Which of 9 point defects in crystals that contain cadmium has a change in volume per atom of 1.7 %, within 0.2 %? To find out, the change in volume per atom was calculated for one candidate after another with LDA in SIESTA. The following table shows the distance to the site's neighbours of each candidate, which was obtained in earlier calculations.

\begin{tabular}{lrrr}
\hline
candidate & crystal structure & defect & mean distance to neighbours (Å) \\
\hline
CdZnS2 & P3m1 & 12.5\% I & 2.9360 \\
ZnCd3Se4 & P-43m & In-doped, cell of 32 atoms & 2.6523 \\
ZnCd2HgS4 & P3m1 & 25\% As & 2.5938 \\
CdP2 & Pna2\_1 & Hg-doped, cell of 24 atoms & 2.5279 \\
CdHgS2 & Cm & 8.33\% Cl & 2.7417 \\
CdCu2SnTe4 & I-42m & Mg-doped, cell of 32 atoms & 2.7667 \\
MgZn2CdS4 & Amm2 & Bi-doped, cell of 32 atoms & 2.7743 \\
CdSnP2 & I-42d & Ge-doped, cell of 40 atoms & 2.3548 \\
Cd3Te2Se & P3m1 & As-doped, cell of 36 atoms & 2.5505 \\
\hline
\end{tabular}

Earlier results for point defects in crystals that contain cadmium show that those with a larger distance to the site's neighbours mostly have a larger change in volume per atom, and this was used to guide the choice of candidates.

The first candidate is Mg-doped CdCu2SnTe4, and its change in volume per atom comes out as 2.5 %.

The value is above the target, so the next candidate has a smaller distance to the site's neighbours. This is CdHgS2 with 8.33% Cl (2.7417 Å), which gives 2.3 %.

Since the result is too high, I moved to In-doped ZnCd3Se4, whose distance to the site's neighbours is smaller at 2.6523 Å, and this gives 2.6 %.

The result for In-doped ZnCd3Se4 moved away from the target, against the rule of thumb, so the distance to the site's neighbours is clearly not all that matters. The search continues below. Since the result is too high, I moved to ZnCd2HgS4 with 25% As, whose distance to the site's neighbours is smaller at 2.5938 Å, and this gives 1.6 %.

Since this is within the tolerance, the search ended here with the crystal that was being looked for, having needed four runs.